Candidates among crystals that contain indium with a prescribed Debye temperature

We sought, among 14 crystals that contain indium, one with a Debye temperature of 253.14 K, within 6.00 K. The Debye temperature was calculated for one candidate at a time, using PET-MAD-S 1.6+D3(BJ) in UPET.

As a starting point, the following table gives the mean nearest-neighbour distance of each candidate from earlier calculations.

```
candidate     structure  mean nearest-neighbour distance (Å)
AlGa2InSb4         P3m1                                2.669
YInN2               R3m                                2.189
Al3GaIn4Sb8       I-4m2                                2.704
In3SbAsP           P3m1                                2.615
Ga3In2SbAs4       I-4m2                                2.532
AlInAg2W4O16         P2                                1.877
GaIn5P6           P-4m2                                2.501
InS                Pnnm                                2.517
Ga2In2SbAsP2         Pm                                2.451
AlGaIn2As4         Pmm2                                2.502
AlGaIn2S6            R3                                2.438
Sc5AlIn2N8           P2                                2.174
AlIn4As5            R3m                                2.568
AlGaInP3           P3m1                                2.382
```

For crystals that contain indium, earlier results indicate that the Debye temperature is mostly lower where the mean nearest-neighbour distance is larger. This served as a guide in the search.

1. Starting with In3SbAsP, we obtain a Debye temperature of 227.00 K.
2. The result falls short of the target. Moving to a smaller mean nearest-neighbour distance, we calculated AlIn4As5 (2.568 Å) and obtained 249.71 K.

No other candidates were needed, because this crystal meets the target of 253.14 K within the tolerance.